Determination of the pressure that yields a prescribed density in Hf2TiMoN4 (P4mm)

The pressure at which the density of Hf2TiMoN4 (P4mm) reaches 10.92 g/cm³, within 0.02 g/cm³, is sought here by calculations with r2SCAN in VASP 6.6.1. The settings considered here are restricted to 0, 3, 6 and 9 GPa.

The search is begun at 0 GPa, where 10.69 g/cm³ is found. It is known that pressure raises the density. With the current value too low, the calculation was therefore repeated at 3 GPa, which yielded 10.81 g/cm³.

A straight line through the last two runs reaches the target at about 5.7 GPa. The nearest available setting, 6 GPa, gives 10.92 g/cm³. This lies within the tolerance, and the search was concluded after three runs.